## Determination of the share of N replaced by C that sets the mean nearest-neighbour distance of TaNbN2 (Pmm2)

Calculations with PET-OMAD-S in UPET determine which share of N replaced by C brings the mean nearest-neighbour distance of TaNbN2 (Pmm2) to 2.233 Å, within 0.002 Å. Runs are possible only at the following settings: 0, 25, 50, 75 and 100 %.

Run 1 is made at 50 %. Result: 2.221 Å. The result falls short of the target, and one run gives no direction. The second run, at 100 %, yields 2.251 Å. Fitting a straight line to the last two results puts the target near 70 %. The run is made at 75 %, the nearest available setting, and gives 2.233 Å. This meets the target of 2.233 Å within the tolerance, and the search is complete after three runs.

The table that follows summarizes every run, in the order in which it was made.

```
share replaced (%)	mean nearest-neighbour distance (Å)
50	2.221
100	2.251
75	2.233
```